Finding a crystal with a given change in volume per atom among lead-doped crystals

Among 13 lead-doped crystals, we looked for one with a change in volume per atom of 27.8 %, allowing 0.2 %, and evaluated the candidates one by one with rVV10 in the unnamed plane-wave code.

For each candidate the distance to the site's neighbours is already known from earlier calculations:

```
candidate    crystal structure                      defect  mean distance to neighbours (Å)
GeBi4Te7                 P-3m1  Pb-doped, cell of 36 atoms                            3.272
Sn2Sb2Te4S               P-3m1  Pb-doped, cell of 36 atoms                            3.238
InSe                       R3m  Pb-doped, cell of 28 atoms                            2.991
Bi3SbTe5Se                  Cm  Pb-doped, cell of 40 atoms                            3.235
WS2                   P6_3/mmc  Pb-doped, cell of 24 atoms                            2.658
Sb2TeSe2                   R3m  Pb-doped, cell of 35 atoms                            3.093
GeS2                  P4_2/nmc  Pb-doped, cell of 54 atoms                            2.543
Bi2Sb2Te5S                  Cm  Pb-doped, cell of 30 atoms                            3.248
BN                    P6_3/mmc  Pb-doped, cell of 48 atoms                            2.262
GaGe2SbTe5                P3m1  Pb-doped, cell of 36 atoms                            3.223
GeBi2Sb2Se7               P3m1  Pb-doped, cell of 36 atoms                            3.082
BiSbTe3                    R3m  Pb-doped, cell of 35 atoms                            3.273
GeSb4Te6S                P-3m1  Pb-doped, cell of 36 atoms                            3.243
```

For lead-doped crystals, earlier results show a smaller change in volume per atom mostly where the distance to the site's neighbours is larger, so this trend guides the search.

The search began with Pb-doped WS2, with a result of 5.3 %. Too low, so a smaller distance to the site's neighbours was needed next. Pb-doped BN, with a distance to the site's neighbours of 2.262 Å, yields 27.7 %. That is close enough to the target, 27.8 %, and the search ends with this crystal after two runs.